## Searching crystals of two elements for a target transverse speed of sound

The question here is which of 13 crystals of two elements has a transverse speed of sound of 2.82 km/s, within 0.07 km/s, with the transverse speed of sound calculated for one candidate at a time at the PET-OMAD-S level in UPET. Earlier calculations provide the volume per atom for every candidate, as summarised below.

| candidate | structure | volume per atom (Å³) |
|---|---|---|
| LiSb | P4/mmm | 20.969 |
| ZrPt3 | Cu3Au type | 15.936 |
| NaGe2 | CdI2 type | 23.402 |
| BaIn2 | P4/nmm | 33.170 |
| HfW2 | cubic Laves | 17.911 |
| Si5Sn | I-4m2 | 22.106 |
| Pd3Mo2 | Cmcm | 14.660 |
| ScNi2 | cubic Laves | 13.169 |
| GaPt3 | I4/mcm | 14.723 |
| HfBe5 | P6/mmm | 10.055 |
| AlSb | zinc blende | 29.152 |
| TaW7 | Pm-3 | 16.184 |
| Ga3Ni2 | P-3m1 | 13.527 |

Earlier results for crystals of two elements show that those with a larger volume per atom mostly have a lower transverse speed of sound, and this trend guided the choice of candidates. ZrPt3 is taken as the first candidate and yields 2.45 km/s. As the result falls short of the target, the search turns to a crystal with a smaller volume per atom, namely ScNi2 (13.169 Å³), and obtains 3.20 km/s. On a linear estimate from the two latest results, the target corresponds to a volume per atom of roughly 14.571 Å³, so Pd3Mo2 (14.660 Å³), the closest of those left, is calculated next and yields 2.82 km/s. The crystal thus satisfies the requirement, and the search concluded after three runs.